### Target minimum direct gap within crystals of two elements: candidate search

The search covers 10 crystals of two elements, with a target minimum direct gap of 2.975 eV and a tolerance of 0.090 eV. Calculations are made with rVV10 in Quantum ESPRESSO, one candidate at a time. The crystal structures were relaxed with r2SCAN before these calculations. For each candidate, the known mean atomic mass is given in the following table.

```
candidate  structure  mean atomic mass (u)
SiO2          P3_221                 20.03
KN3             R-3m                 20.28
ZnS         wurtzite                 48.72
GaP         wurtzite                 50.35
NaN3            R-3m                 16.25
ZnS           P6_3mc                 48.72
YCl3          P6_3/m                 48.81
CaSe       rock salt                 59.52
RbN3            R-3m                 31.87
LiN3            R-3m                 12.24
```

In choosing among the candidates, use is made of the observation that, for crystals of two elements, a higher mean atomic mass mostly goes with a smaller minimum direct gap.

For SiO2, the first candidate, the minimum direct gap comes out as 5.922 eV.

Too high. A higher mean atomic mass is chosen next, that of CaSe (59.52 u), which yields 2.940 eV.

This crystal is therefore the one that was sought, and the search ends.